**Finding the share of Zn replaced by Mg that gives ZnAlSbTe (R3m) a chosen lattice parameter b**

At which share of Zn replaced by Mg does the lattice parameter b of ZnAlSbTe (R3m) reach 4.396 Å, to within 0.004 Å? Calculations with WC in SIESTA are used to find out. Runs are possible at 0, 33.3, 66.7 and 100 % and at no other settings.

At 66.7 %, the starting point, the result is 4.421 Å.

Too high, then. Since one run alone does not indicate the direction, we make a second at 100 % and obtain 4.440 Å.

Drawing a straight line through the last two results, we expect the target at about 23 %. The nearest setting we can use is 33.3 %. It gives 4.396 Å.

That is close enough to the target to count, and the search ends here.